# Screening crystals of space group C2/m for a target formation energy

Which of 10 crystals of space group C2/m has a formation energy of -1.99 eV/atom, within 0.08 eV/atom? We calculate the formation energy with PBE in VASP 6.6.1, one candidate at a time.

From earlier calculations we already know the mean nearest-neighbour distance of every candidate, as the following table shows.

| candidate | mean nearest-neighbour distance (Å) |
|---|---|
| Li2Al3CuO6 | 1.91 |
| Pb2BiPS6 | 2.47 |
| Ta2NbAl9 | 2.72 |
| GaAlSb2 | 2.86 |
| MgSnO3 | 2.01 |
| In2PdPt | 2.82 |
| Ga2Ni3Sb2 | 2.44 |
| Na3In2Cl5 | 2.87 |
| HfTa2C3 | 2.25 |
| MgZn2Cd2O5 | 2.15 |

We can use a trend from earlier results for crystals of space group C2/m: those with a larger mean nearest-neighbour distance mostly show a higher formation energy. The first candidate is Ta2NbAl9, and its formation energy comes out as -0.36 eV/atom. The result is too high. Going to a smaller mean nearest-neighbour distance leads us to MgZn2Cd2O5 (mean nearest-neighbour distance 2.15 Å), with a result of -1.41 eV/atom. Because the last result is too high, the next choice is Li2Al3CuO6, a crystal with a smaller mean nearest-neighbour distance (1.91 Å). It gives -2.40 eV/atom. From a straight line through the two most recent results, the target corresponds to a mean nearest-neighbour distance of about 2.01 Å. The closest remaining crystal is MgSnO3 (2.01 Å), with a result of -2.03 eV/atom. This matches the target of -1.99 eV/atom within the tolerance, so this crystal is the one we were looking for, found after four runs.